Which of 14 crystals of four elements has a band gap of 6.91 eV, within 0.20 eV? This was determined by calculating the band gap of one candidate at a time in GPAW with GLLB-SC. The structures used were not relaxed with the present method but had been relaxed earlier with r2SCAN. The following table lists the mean atomic mass of the candidates, which is known beforehand.

| candidate | structure | mean atomic mass (u) |
|---|---|---|
| Zn3CdTe2Se2 | Cmm2 | 90.2 |
| Zn3CdTe3Se | R3m | 96.3 |
| Al2InAs2P | I-4m2 | 58.3 |
| GaInAsP | Pmm2 | 72.6 |
| BaSn2PbO6 | P4/mmm | 67.8 |
| CdCu2GeS4 | Pmn2_1 | 55.0 |
| MgSnTeSe | P3m1 | 87.4 |
| Mg4HfSiO8 | C2/m | 30.8 |
| Mg3ZnSe2S2 | Cm | 45.0 |
| MgCdHg2S4 | Pmm2 | 83.3 |
| AlGa2InAs4 | Amm2 | 72.6 |
| ZrSi2GeO8 | C2/m | 29.0 |
| BaSrTi2O6 | P4/mmm | 41.7 |
| Li2TaNbO6 | R3 | 38.4 |

Among crystals of four elements, band gap mostly falls as mean atomic mass rises according to earlier results. This trend was used to pick the next candidate.

A first calculation for Zn3CdTe2Se2 yields 1.42 eV. This is too low, so a crystal with a lower mean atomic mass is taken next: Mg4HfSiO8, with a mean atomic mass of 30.8 u. It gives 6.78 eV. The result lies within tolerance, so this is the crystal being searched for.